### Minimum direct gap of Ba2TiSnO6 (P4/mmm) as a function of strain along [001] under uniaxial stress

At which strain along [001] under uniaxial stress does Ba2TiSnO6 (P4/mmm) reach a minimum direct gap of 2.51 eV, within 0.01 eV? Runs with rev-vdW-DF2 in VASP 6.6.1 answer this. The crystal structures used here had been relaxed with PBE. Runs are possible only at 0, +1, +2 and +3 %.

Run 1: 0 %, result 2.60 eV. Run one sat at the edge of the available settings and came out too high. With one side left to search, +2 % is next. Result: 2.49 eV. Next setting +1 %, between 0 % and +2 %. Result: 2.54 eV. Between +1 % and +2 % there is no further setting, and neither hits 2.51 eV within tolerance. Best result: +2 %, at 2.49 eV. Interpolating linearly between the two gives about +1.6 % for the target.